Finding the biaxial strain in the (001) plane at which Ga2CdGeN4 (I-4) reaches a target band gap

At what biaxial strain in the (001) plane is the band gap of Ga2CdGeN4 (I-4) equal to 0.929 eV, within 0.004 eV? We answer with PBEsol runs in VASP 6.6.1. The available settings are limited to -1.5, -0.75, 0, +0.75 and +1.5 %.

We begin at +0.75 % and obtain 0.885 eV.

Too low. A single run does not tell the direction, so we try -0.75 % as well and get 0.928 eV. Close enough to 0.929 eV, within the tolerance. Done.